Problem: find the share of Sn replaced by Pd at which the lattice parameter c of SnO2 (rutile) reaches 3.2064 Å within 0.0006 Å. The lattice parameter c is calculated with PBEsol in the unnamed code. The set of permitted settings is restricted to 0, 6.25, 12.5 and 25 %.

At 25 % the calculation yields 3.2006 Å.

An extreme setting was used first and gave a value below the target. The search is thus confined to the settings on the opposite side, of which 6.25 % is taken next. It yields 3.2065 Å.

With this result the target of 3.2064 Å is reached within the tolerance, and the search stops.